The question addressed was which of 10 crystals that contain zinc would have a minimum direct gap of 3.535 eV with a tolerance of 0.100 eV. Calculations with PBEsol+U in VASP were performed on one candidate at a time.

The following table records the volume per atom of the candidates, taken from calculations made earlier.

| candidate | structure | volume per atom (Å³) |
|---|---|---|
| Mg5ZnO6 | C2/m | 9.290 |
| ScZnInO4 | R3m | 12.405 |
| LuZn3As2P | P-6m2 | 24.220 |
| Mg2ZnCdO4 | P3m1 | 12.704 |
| ZnSnAsP | I2_12_12_1 | 23.378 |
| Zn2GaPN4 | I-4 | 10.155 |
| HgZnTe2 | P-4m2 | 30.914 |
| ZnSiAs2 | I-42d | 21.137 |
| Mg2ZnCdTe4 | P3m1 | 32.166 |
| LiZnAs | half-Heusler | 16.775 |

The choice of candidates was guided by earlier results for crystals that contain zinc, in which the minimum direct gap was mostly smaller where the volume per atom was larger. The first candidate was ZnSiAs2, whose minimum direct gap came out as 1.051 eV. Being too low, the result led to the choice of Mg5ZnO6, a crystal with a smaller volume per atom of 9.290 Å³, which yielded 4.168 eV. A straight line through the last two results put the target at a volume per atom of about 11.696 Å³. Of the candidates left, ScZnInO4 came nearest, at 12.405 Å³, and it gave 1.747 eV. A linear estimate based on the last two results gave a volume per atom of about 10.104 Å³. The candidate Zn2GaPN4, with 10.155 Å³, was closest and resulted in 3.474 eV. The crystal was therefore the one sought, and the search concluded.